## Locating a chosen longitudinal speed of sound among crystals of four elements

Calculations with SevenNet-0, carried out in SevenNet for one candidate after another, are used to find which of 11 crystals of four elements has a longitudinal speed of sound of 4.307 km/s within 0.080 km/s. For every candidate the mean atomic mass is known in advance. The values are given below.

```
candidate,mean atomic mass (u)
MgZn3Cd2O6 (R3),45.10
Ga5InAs5P (P1),72.42
MgGeSnO5 (Amm2),36.95
Fe2CoNi4Pd (Pmmm),63.98
CuSi2SnO6 (C2/c),33.44
HfZn2SiO6 (P2_1/c),43.33
Y3InP2N2 (P4/mmm),58.94
Ti2INF2 (Pmmm),45.77
Mg4SiSnO8 (F-43m),26.57
Na8TiSiO8 (P1),21.55
Lu3Si5N9O (Pbcm),44.86
```

For crystals of four elements, earlier results link a higher mean atomic mass to a lower longitudinal speed of sound in most cases. The choice of the next candidate follows this rule.

The first candidate is MgGeSnO5, whose longitudinal speed of sound comes out at 6.713 km/s.

The result lies above the target. The next candidate therefore has a higher mean atomic mass, namely Ga5InAs5P at 72.42 u, and gives 4.299 km/s.

With this result inside the tolerance, the search among the crystals stops here.